# Mean nearest-neighbour distance of SnS2 (single layer) as a function of share of S replaced by Se

At which share of S replaced by Se does SnS2 (single layer) reach a mean nearest-neighbour distance of 2.5623 Å, within 0.0070 Å? This is determined by calculations with LDA in GPAW. Calculations are available only at 0, 37.5, 50, 75 and 100 %.

Run 1: 100 %, result 2.6858 Å. The search started at an end of the setting range. That run gave a value above the target, so the remaining candidates all lie on one side of it. 50 % is next and gives 2.5972 Å. From the last two points, a straight line predicts the target at about 30 %. Running at 37.5 %, the nearest available value, gives 2.5842 Å. A linear estimate based on the last two runs gives 16 %. The closest available setting is 0 %. It yields 2.5492 Å. The search ends without a match. The target 2.5623 Å lies between the results for the adjacent settings 0 % and 37.5 %, and both are outside the tolerance. 0 % comes closest (2.5492 Å). A straight line between the two results gives about 14 %.